I ask at which pressure the volume per atom of LuPO4 (I4_1/amd) reaches 11.05 Å³, within 0.05 Å³, and answer it with PET-OMAD-S calculations in UPET. For this question I am restricted to runs at 0, 5, 10 and 15 GPa.

Beginning with 0 GPa, I get 11.71 Å³. With the value too high at this point, I use the fact that pressure lowers the volume per atom. Accordingly I run 5 GPa next, which gives 11.14 Å³.

I keep going the same way, to 10 GPa, since the last step did not go far enough. It yields 10.88 Å³. No available setting meets the target. The neighbouring settings 5 GPa and 10 GPa give results on either side of 11.05 Å³, and neither is close enough. I report 5 GPa as the closest, with 11.14 Å³, and estimate by linear interpolation that the target would be reached at about 6.7 GPa.

Below, in order of execution, are all the runs covered in this entry.

```
pressure (GPa)	volume per atom (Å³)
0	11.71
5	11.14
10	10.88
```